The question for TiSi2C3 (I-4m2) is which biaxial strain in the (001) plane puts its Young's modulus at 223.2 GPa, allowing 0.6 GPa either way. We find out with PBEsol calculations in Quantum ESPRESSO. Only the settings 0, +1, +2 and +3 % were available for the calculations.

The first run, at 0 %, gives 215.9 GPa. Because the starting setting was already at the edge of the range, a result that is too low leaves the search with only one direction to move in. Trying +2 % next gives 227.0 GPa.

Drawing a straight line through the last two results, we expect the target at about +1.3 %. The nearest setting we can use is +1 %. It gives 223.1 GPa. That is close enough to the target of 223.2 GPa, and the search stops after three runs.